Among 8 crystals of space group R-3m, a crystal with a band gap of 0.832 eV, within 0.060 eV, was sought by calculating the band gap of one candidate after another with PBEsol+D3(BJ) in GPAW. The atomic positions and cell shapes had been optimized beforehand with r2SCAN. For all candidates, the mean atomic mass is known beforehand, as shown below.

```
candidate  mean atomic mass (u)
AlAgO2                    41.71
GaP                       50.35
Rb4Au7Sn2                150.62
AlAgSe2                   73.20
BaPb3                    189.73
InAg                     111.34
AlAgS2                    49.74
Bi2Te3                   160.15
```

For crystals of space group R-3m, earlier calculations indicate that the band gap is mostly smaller where the mean atomic mass is higher. The search made use of this.

For AlAgO2, the first crystal calculated, the band gap is 1.437 eV.

This is too high, so a crystal with a higher mean atomic mass is taken next: AlAgSe2, with a mean atomic mass of 73.20 u. It gives 0.820 eV.

This crystal is therefore the one that was sought, and the search ended there.